This search looks for the pressure at which La2O3 (P-3m1) reaches a shortest interatomic distance of 2.326 Å, within 0.009 Å. I ran the calculations with PBE in the unnamed code. Only the settings -2, -1, 0, 3, 7, 15, 30, 50, 75 and 100 GPa are open to me for calculations.

I began with a run at -1 GPa, which gave 2.374 Å.

So far the result is too high. It is known that pressure usually brings the atoms closer together. On that basis I continued with 30 GPa, which gave 2.290 Å.

A straight line through the last two runs reaches the target at about 16.7 GPa. The nearest available setting is 15 GPa, which gave 2.321 Å.

The result lies within the tolerance of the target, so no further runs are needed.